Goal: among 11 crystals of space group R3m, find one with an estimated Vickers hardness of 18.2 GPa within 0.7 GPa. The estimated Vickers hardness is computed with SevenNet-l3i5 in SevenNet for one candidate after another. The table below lists the bulk modulus of each candidate from earlier calculations.

| candidate | bulk modulus (GPa) |
|---|---|
| InBSb2 | 43.53 |
| GaInSb2 | 32.09 |
| Ga5SbAs3P | 60.20 |
| Si7GeC8 | 205.25 |
| In5SbAs3P | 44.90 |
| B5SbAs4 | 114.74 |
| Ga2In3Sb3As2 | 40.25 |
| Al2GaInSb4 | 37.63 |
| Si3Sn7 | 41.86 |
| Si4GeC5 | 203.53 |
| AlGa4AsP4 | 71.45 |

Earlier results for crystals of space group R3m show that those with a higher bulk modulus mostly have a higher estimated Vickers hardness. I used this to guide the choice. I began with AlGa4AsP4. Its estimated Vickers hardness comes out as 5.7 GPa. That is too low, so the next candidate should have a higher bulk modulus. I chose Si4GeC5, whose bulk modulus is 203.53 GPa. It gives 18.7 GPa. That is within tolerance of the target, so this is the crystal the search was for.